## Setting the pressure to obtain a given mean nearest-neighbour distance for AlGa3O6 (Cm)

The aim is to find the pressure that brings the mean nearest-neighbour distance of AlGa3O6 (Cm) to 1.8614 Å within 0.0020 Å. We calculate this with SevenNet-l3i5 in SevenNet. We compute this quantity only at 0, 3, 6, 9 and 12 GPa.

The search begins at 0 GPa, which yields 1.8761 Å.

Because pressure usually brings the atoms closer together and the present value is too high, we choose 3 GPa as the next setting. It gives 1.8668 Å.

A linear estimate from the last two runs puts the target near 4.7 GPa, so we run at 6 GPa, the closest available setting, and obtain 1.8582 Å.

No setting meets the tolerance. The target of 1.8614 Å lies between the results for the neighbouring settings 3 GPa and 6 GPa, but neither falls close enough. The closest is 6 GPa, with 1.8582 Å, and a straight line between the two results reaches the target at about 4.9 GPa.